# Density of states near the Fermi level across a set of films that contain vanadium

Which of 12 films that contain vanadium has a density of states near the Fermi level of 0.43 states/eV per atom, within 0.02 states/eV per atom? The density of states near the Fermi level is calculated with PBEsol in the unnamed plane-wave code, one candidate at a time. Values of the mean nearest-neighbour distance for all candidates were available from earlier calculations and are collected below.

| candidate | crystal structure | film | mean nearest-neighbour distance (Å) |
|---|---|---|---|
| VMnB2(010) | Amm2 | 6.0 Å | 1.94 |
| V2MnFe(110) | P4/mmm | 6.0 Å | 2.39 |
| TiVGe2(100) | Imm2 | 9.5 Å | 2.53 |
| ScVSi4(110) | F222 | 8.3 Å | 2.47 |
| VCo2WSi2(010) | Pmc2_1 | 20.4 Å | 2.32 |
| ZrVP(001) | Pnma | 15.6 Å | 2.49 |
| VMn2CrAs4(010) | – | 12 Å, V at the surface | 2.35 |
| Hf2V2CN3(010) | C2/m | 6.1 Å | 2.02 |
| V4W3(001) | I4/mmm | 10.6 Å | 2.56 |
| Hf2V2SO7(010) | – | 13 Å, S at the surface | 1.98 |
| TiV2C2(11-20) | R-3m | 10.3 Å | 1.98 |
| VO2(100) | Pnma | 9.3 Å | 1.81 |

For films that contain vanadium, earlier results indicate that the density of states near the Fermi level is mostly higher where the mean nearest-neighbour distance is larger. The choice of candidates follows this.

The search begins with TiV2C2(11-20). Its density of states near the Fermi level is 0.61 states/eV per atom.

Being above the target, this calls for a smaller mean nearest-neighbour distance. VO2(100), at 1.81 Å, gives 0.42 states/eV per atom.

With a result inside the tolerance, this is the crystal sought, found after two runs.